# Solution: the pressure needed for a given lattice parameter a of YCu (CsCl type)

At which pressure does the lattice parameter a of YCu (CsCl type) reach 3.3687 Å, within 0.0030 Å? Calculations with PBEsol in VASP answer this. Runs are possible at 0, 1, 2, 3 and 4 GPa and at no other setting.

At 0 GPa, the first calculation gives 3.4236 Å. It is known that pressure usually shortens the lattice parameters. Since the value so far is too high, this points the search toward 2 GPa, and that setting gives 3.3959 Å. A linear estimate based on the last two runs gives about 4.0 GPa. Running at the nearest setting, 4 GPa, yields 3.3707 Å. No more runs are needed, since this result is within the tolerance of the target.